Calculations with r2SCAN in VASP, done one candidate at a time, were used to find which of 16 crystals that contain oxygen has a mean nearest-neighbour distance of 2.142 Å, within 0.030 Å. The table lists the candidates and their mean atomic mass, which is known in advance.

| candidate | structure | mean atomic mass (u) |
|---|---|---|
| BiOF | P4/nmm | 81.3 |
| Hf2SO | P-6m2 | 101.3 |
| Si3GeO8 | C2/m | 23.7 |
| ZrHfSiO6 | P3m1 | 43.8 |
| YAl3O6 | R3 | 26.6 |
| TlW2BiO6 | Pmm2 | 87.7 |
| Zn2PbO4 | Cmmm | 57.4 |
| HfTiO4 | Pmmm | 48.4 |
| CaSO4 | I4_1/a | 22.7 |
| LaBiO3 | P-3m1 | 79.2 |
| Zn3Cd2O5 | Imm2 | 50.1 |
| ZrTi2Pb3O9 | Pmm2 | 63.5 |
| ScBiO3 | P3m1 | 60.4 |
| K3SeO4F | I4/mcm | 31.0 |
| HfSiGe2Sn4O16 | Fmmm | 45.1 |
| Hf2TiO6 | Immm | 55.6 |

For crystals that contain oxygen, previous results show a trend: higher mean atomic mass, mostly larger mean nearest-neighbour distance. The choice of candidates follows it. The calculated mean nearest-neighbour distance of LaBiO3, the first candidate, is 2.398 Å. The result is too high. Hf2TiO6, whose mean atomic mass is 55.6 u and so lower, gives 2.120 Å. That is close enough to 2.142 Å to be within the tolerance, so this crystal is the one sought.